Candidates: 9 crystals that contain aluminium. Target maximum zone-centre phonon frequency without LO shift: 379.42 cm⁻¹, within 10.00 cm⁻¹. Method: PBEsol in VASP, one candidate at a time.

Each candidate's mean atomic mass is listed below. No calculation is needed for it.

```
candidate          mean atomic mass (u)
SrAlSn (P-6m2)                    77.77
AlFePdRh (Pmmm)                   73.04
Sc3Al2InN6 (P31m)                 32.31
Al2CoNi (Pmc2_1)                  42.90
Al5Ru (I4/mcm)                    39.33
AlGaCu2O4 (P2/m)                  35.97
TaAl2Rh (P4/mmm)                  84.46
AlGaInAs3 (Imm2)                  72.72
AlGaAg2Se4 (I-4)                  78.54
```

The choice is guided by earlier results for crystals that contain aluminium. There, a higher mean atomic mass usually means a lower maximum zone-centre phonon frequency without LO shift.

1. SrAlSn is calculated first. It gives 320.77 cm⁻¹.
2. This undershoots. The search turns to AlGaInAs3, whose mean atomic mass is lower at 72.72 u. The result is 356.77 cm⁻¹.
3. The result is too low. Next is Al2CoNi, with a lower mean atomic mass (42.90 u). It gives 430.96 cm⁻¹.

The search ends without a match. Based on the results so far and the rule that guided the search, the wanted crystal should have a mean atomic mass between 42.90 u and 72.72 u. No untried candidate falls in that range. The closest result was that of AlGaInAs3, at 356.77 cm⁻¹.